Search over share of V replaced by Zr for V (bcc). Goal: lattice parameter a 3.4664 Å ± 0.0300 Å. Each run uses PBE in VASP 6.6.1. The available settings are limited to 0, 25, 50, 75 and 100 %.

Run 1 at 100 % yields 3.5740 Å. Run one sat at the edge of the available settings and came out too high. With one side left to search, 50 % is next. Result: 3.3446 Å. By a linear estimate the target lies at about 77 %. The next run is at the nearest available setting, 75 %: 3.4702 Å. This is within tolerance. The search ends.